# Al2NiRu (P4/mmm): density against biaxial strain in the (001) plane

Aim: find the biaxial strain in the (001) plane at which Al2NiRu (P4/mmm) has a density of 6.73 g/cm³ (tolerance 0.01 g/cm³). Method: MACE-MPA-0, run in MACE. Possible settings for the runs: -1.6, -0.8, 0, +0.8 and +1.6 % only.

At 0 % the result is 6.88 g/cm³. The result is too high, and stretching a crystal usually lowers its density. Moved to +0.8 % accordingly, which gives 6.80 g/cm³. From a linear estimate the target lies at about +1.50 %. The run at +1.6 %, as near as is available, gives 6.73 g/cm³. This is close enough to 6.73 g/cm³, so the search ends here, after three runs.